We look for the pressure that brings the density of SrRuO3 (Cmcm) to 7.280 g/cm³, to within 0.030 g/cm³, with PBEsol calculations run in SIESTA. Only 0, 5, 10 and 20 GPa are available as settings for the runs.

We start at 0 GPa and obtain 6.619 g/cm³. The value so far is too low. Since pressure raises the density, the next setting is 10 GPa, which gives 6.971 g/cm³. A linear estimate based on the last two runs gives about 18.8 GPa. The closest setting available is 20 GPa, with 7.278 g/cm³. That meets the target 7.280 g/cm³ within the tolerance. Search complete after three runs.

For reference, the following table collects the runs described above in the order in which they were made.

\begin{tabular}{lr}
\hline
pressure (GPa) & density (g/cm³) \\
\hline
0 & 6.619 \\
10 & 6.971 \\
20 & 7.278 \\
\hline
\end{tabular}